# Matching a wanted lattice parameter a in TaNbO4 (Pmmm) by changing the pressure

The question is at which pressure the lattice parameter a of TaNbO4 (Pmmm) reaches 2.8597 Å, within 0.0020 Å. I answer it with PBEsol calculations in VASP. The available runs cover 0, 3, 6 and 9 GPa, with nothing in between.

My first run is at 0 GPa. It gives 2.8765 Å. The value so far is too high. Since pressure usually shortens the lattice parameters, I move to 6 GPa, which gives 2.8524 Å. The linear estimate from the last two runs puts the target at about 4.2 GPa. At 3 GPa, the closest setting I can use, the value is 2.8641 Å. Although 2.8597 Å falls between the results for the neighbouring settings 3 GPa and 6 GPa, neither of them comes within the tolerance, so the search ends without a match. Of the two, 3 GPa comes closest with 2.8641 Å, and interpolating linearly between them puts the target near 4.1 GPa.